This workflow searches 10 crystals of space group Pm-3m for one whose Debye temperature equals 290.47 K to within 8.00 K, calculating candidates one after another with r2SCAN in VASP 6.6.1.

The table below lists the mean nearest-neighbour distance of each candidate, as known from earlier calculations.

| candidate | mean nearest-neighbour distance (Å) |
|---|---|
| Y3AlP4 | 2.794 |
| Ca3GeO | 2.553 |
| TaO | 2.107 |
| Ca3PbO | 2.628 |
| Hf3TiN4 | 2.230 |
| Ca3SiO | 2.549 |
| Sc3TlC | 2.460 |
| Ca3AsBr3 | 2.964 |
| Zr4CN3 | 2.309 |
| Ca3SnO | 2.614 |

The choice is guided by earlier results for crystals of space group Pm-3m, where the Debye temperature is mostly lower when the mean nearest-neighbour distance is larger.

The first calculation, for Ca3SiO, yields 550.33 K. This is too high, so the next candidate should have a larger mean nearest-neighbour distance. The choice is Ca3AsBr3, whose mean nearest-neighbour distance is 2.964 Å, and it gives 288.52 K. This crystal is therefore the one the search was looking for, and the search ends after two runs.